Target: a density of 8.042 g/cm³ for SiSnPb2Sb4 (I-4), within 0.030 g/cm³. Calculations with HSE06 in VASP 6.6.1 search over pressure. Only the settings 0, 1.5, 3 and 4.5 GPa are available for runs.

Run one: 0 GPa, with 7.855 g/cm³. So far the result is too low, and pressure raises the density. The search therefore moves to 1.5 GPa: 8.054 g/cm³. That is close enough to 8.042 g/cm³, within tolerance, so no further run is made. Between runs, interpolation places exactly 8.042 g/cm³ near 1.41 GPa.